The task is to find the strain along [001] under uniaxial stress at which ZnSnAs2 (I-42d) has a volume per atom of 24.677 Å³, within 0.009 Å³, using PBEsol+U calculations in VASP. The search is confined to -2.4, -1.6, -0.8 and 0 %, as these are the only settings at which runs can be made.

Starting at 0 %, the calculation gives 24.800 Å³. The result so far is too high, and physics points the way: stretching a crystal usually gives it more volume. Moving accordingly to -0.8 % gives 24.739 Å³. Going by a straight line through the last two runs, the target should be near -1.61 %. The nearest setting, -1.6 %, produces 24.680 Å³. That meets the target within the tolerance, so no further runs are needed.